Exercise: which of 11 crystals of space group Imm2 that contain oxygen has a transverse speed of sound of 2.801 km/s, within 0.060 km/s? The transverse speed of sound is calculated with SevenNet-0 in SevenNet, one candidate at a time.

We already know the volume per atom of every candidate from earlier calculations. The values are as follows.

| candidate | volume per atom (Å³) |
|---|---|
| TiRuGe2O8 | 10.3 |
| Mg2Zn2SiGeO8 | 10.2 |
| Mg4Cd3O7 | 14.2 |
| Mg2Zn3O5 | 12.4 |
| ZrHfSiGeO8 | 10.9 |
| Zn4Cd3O7 | 14.2 |
| ZrTi2NbO8 | 11.8 |
| Zr2TaRuO8 | 12.5 |
| Mg2Zn2CdO5 | 13.2 |
| AlGaCu2O4 | 10.8 |
| Nb2CO | 11.5 |

What do earlier results tell us? For crystals of space group Imm2 that contain oxygen, the transverse speed of sound is mostly lower when the volume per atom is larger. We pick candidates with this in mind.

Start with Mg2Zn3O5. Its transverse speed of sound is 3.078 km/s.

The value is above the target. The next candidate should have a larger volume per atom. We take Mg2Zn2CdO5, whose volume per atom is 13.2 Å³. The result is 2.809 km/s.

This is the crystal sought. We found it after two runs.